### Finding a crystal with a chosen maximum zone-centre phonon frequency without LO shift among crystals that contain calcium

This part records a search among 12 crystals that contain calcium for a maximum zone-centre phonon frequency without LO shift of 432.8 cm⁻¹, within 20.0 cm⁻¹. Each candidate was calculated on its own with SevenNet-l3i5 in SevenNet 0.13.0.

Here are the candidates with their volume per atom, as found in earlier calculations:

```
candidate             volume per atom (Å³)
Ca2RuSnO6 (P4/mmm)                    12.8
CaHfAl2O6 (Imm2)                      10.1
CaZr2SnS6 (P4/mmm)                    24.7
CaCuSeO (Pmmm)                        18.7
CaPb2TeO6 (Fm-3m)                     14.7
Ca6Ti2ZnCoO12 (R32)                   12.4
Ca3NbAlO7 (I4mm)                      12.7
CaMg2HgTe4 (R3m)                      29.2
Ca2SnTeO6 (C2/m)                      13.7
Ca2ZrTiO6 (P4/mcc)                    12.6
Ca2ZrTiO6 (Pmm2)                      14.0
Na4CaTe2Cl2 (I4/mmm)                  28.4
```

I chose candidates using a trend from earlier results for crystals that contain calcium. Within this group, a larger volume per atom is mostly accompanied by a lower maximum zone-centre phonon frequency without LO shift. The first candidate was CaPb2TeO6. Its maximum zone-centre phonon frequency without LO shift came out as 737.7 cm⁻¹. That is too high, so I moved to a crystal with a larger volume per atom: CaZr2SnS6, at 24.7 Å³. It gave 432.2 cm⁻¹. Since this result is within the tolerance, I stopped here. This is the crystal the search was for.